Looking through crystals of space group R3m for a set maximum zone-centre phonon frequency without LO shift

The task is to find, among 11 crystals of space group R3m, one with a maximum zone-centre phonon frequency without LO shift of 488 cm⁻¹, give or take 10 cm⁻¹. Each candidate is calculated in turn with PBEsol in VASP 6.6.1.

For each candidate, the volume per atom comes from earlier calculations. They are listed below.

| candidate | volume per atom (Å³) |
|---|---|
| Si3Ge | 20.6 |
| NaAgBrCl | 22.7 |
| ZnInPS | 22.6 |
| AuSbSeS | 28.1 |
| AlGaAsP | 21.5 |
| Al2NiCu | 13.1 |
| Ga3B2P5 | 16.5 |
| KSe3Cl | 30.6 |
| Al2GaIn2P5 | 22.3 |
| Al5Sb3P2 | 25.6 |
| Be3CdSe3S | 18.8 |

Earlier results for crystals of space group R3m show a pattern. Those with a larger volume per atom mostly have a lower maximum zone-centre phonon frequency without LO shift. That helps steer the search. The first calculation is for Al2GaIn2P5. It yields 445 cm⁻¹. That is too low, so the next candidate should have a smaller volume per atom. The choice is Si3Ge, whose volume per atom is 20.6 Å³. It gives 491 cm⁻¹. It lies within the tolerance, so this is the crystal that was sought. The search took two runs.